Using r2SCAN+D3(BJ) in the unnamed plane-wave code, we look for the share of N replaced by C that gives ScN (rock salt) a transverse speed of sound of 5.4 km/s, within 0.1 km/s. We are restricted to the settings 0, 25, 50 and 75 %, since these are the only ones for which calculations can be run.

Starting at 25 %, we find 5.9 km/s. Too high, then. To learn which way the value moves, a second run is made at 50 %, yielding 5.4 km/s. This is close enough to the target, and no further run is needed.